There are 14 crystals that contain germanium to choose from. We want one whose band gap is 0.8 eV, to within 0.1 eV. The band gap is calculated for each candidate in turn, with CP2K at the PBE+D3 level. We did not relax the structures again here. They had already been relaxed with PBE. Each candidate comes with a known mean atomic mass, shown here.

```
candidate,structure,mean atomic mass (u)
GeSnN2,Ima2,55
Ge2SiN4,R3m,33
ZnGeO3,R32,37
Zn2SiGeN4,P2_1,36
CsGeBr3,R3m,89
GeO2,P4_12_12,35
CuGeO2,Cmc2_1,42
GeSnS2O2,Cmmm,48
Sr6SiGeO2,Pmma,66
NaGe3P3,Pmc2_1,48
Si3GeO8,C2,24
Si5GeN8,I-4,23
GeSnO4,I4_1/a,43
Li4SiGeS6,Cm,27
```

The choice is guided by earlier results for crystals that contain germanium. They show that a higher mean atomic mass mostly comes with a smaller band gap. The first candidate is Sr6SiGeO2. Its band gap comes out as 0.2 eV. Since the value is too low, we look for a lower mean atomic mass. GeSnN2 has 55 u. It gives 0.8 eV. This is the crystal the search was after. It took two runs to find it.